At which pressure does Zr3TiS8 (Amm2) reach a mean nearest-neighbour distance of 2.4941 Å, within 0.0010 Å? This is determined by calculations with PBE in GPAW. Calculations are available only at 0, 1.5, 3 and 4.5 GPa.

Run 1: 3 GPa, result 2.5003 Å.

Value so far: too high. Physically, pressure usually brings the atoms closer together. The search therefore moves to 4.5 GPa, with the result 2.4938 Å.

The result matches 2.4941 Å within the tolerance. The search ends after two runs.